**Matching a target band gap within crystals of space group C2**

Target: a band gap of 4.9 eV, within 0.2 eV. Candidates: 15 crystals of space group C2. Each is calculated in turn with r2SCAN in the unnamed code. For each candidate, the mean atomic mass is already known. It is given below.

```
candidate     mean atomic mass (u)
Mg2Ge2Sb3P                    73.8
TiTaSi2Ge2                    71.7
Li2Nb2N3F3                    29.9
In2Ag2SeS3                    77.6
NaCuH2S2                      25.4
Ga3InB2P6                     44.3
Ga4Cu2P2Se3S                  61.4
Ta2Mo8Si3Ge3                  89.5
Ga6Sb2AsP3                    69.1
Li2ZnSiSe2S2                  41.2
LuScSi2O7                     35.3
Ga2Cu2SeS3                    55.2
Al3Ga2As5                     59.5
AgAuPb3                      185.3
TiSi2O6                       22.2
```

Earlier results cover crystals of space group C2. Within this group, the band gap is mostly smaller when the mean atomic mass is higher. This trend guides the next choice.

1. The first calculation is for Li2Nb2N3F3. The result is 1.8 eV.
2. Too low. The next pick is TiSi2O6, whose mean atomic mass is lower, at 22.2 u. It gives 4.8 eV.

This is the crystal looked for. The search concludes.